Which of 12 crystals of space group R-3m that contain germanium has a density of states near the Fermi level of 0.74 states/eV per atom, within 0.02 states/eV per atom? We answer this by calculating the density of states near the Fermi level with rev-vdW-DF2 in VASP 6.6.1, one candidate after the other.

The following table gives the known mean atomic mass of each candidate.

```
candidate,mean atomic mass (u)
GeSb2S4,63
GeBi2Se4,115
Sc2GeTe4,96
Sc2GeSe,60
GePb,140
Ga2GeS4,49
GeSb2Te4,118
Ga2GeSe4,75
TaGe,127
In2GeTe4,116
GeBi2S4,88
Sc2GeS,49
```

To choose the next candidate, the workflow relies on earlier results for crystals of space group R-3m that contain germanium: in these, a higher mean atomic mass mostly comes with a higher density of states near the Fermi level.

1. First up is Ga2GeS4, with a result of 0.14 states/eV per atom.
2. The result is below the target. We move to a crystal with a higher mean atomic mass, TaGe at 127 u, and obtain 0.74 states/eV per atom.

This crystal therefore meets the target of 0.74 states/eV per atom, and the search is complete after two runs.